This search looks for the biaxial strain in the (11-20) plane at which the minimum direct gap of Mg3FeS8 (R-3) equals 0.925 eV, with a tolerance of 0.006 eV. The calculations are done with PBE in CP2K. All structures had been relaxed with PBEsol before these calculations. Results can be obtained at -4.5, -3, -1.5 and 0 %, but not at intermediate settings.

The search begins at -3 %, which gives 0.856 eV.

The value is below the target, but the direction of change is not yet known. At 0 %, a second run gives 0.923 eV.

The search ends here, after two runs. The result is within the tolerance.